Goal: find the biaxial strain in the (0001) plane at which the in-plane stress of TiMn2 (P6_3/mmc) reaches 6.84 GPa, within 0.70 GPa. Calculated with PBE in VASP 6.6.1. We can compute at -2, -1, +1 and +2 % and at no other settings.

First calculation at -1 % gives -3.59 GPa.
The result is too low. From physics, more stretching needs more tensile stress. So the search goes to +1 %. It gives 3.37 GPa.
By a straight line through the last two points, the target lies at about +2.0 %. The run at +2 %, the closest setting available, gives 6.44 GPa.
6.44 GPa at +2 %. Close enough to 6.84 GPa. Search finished after three runs.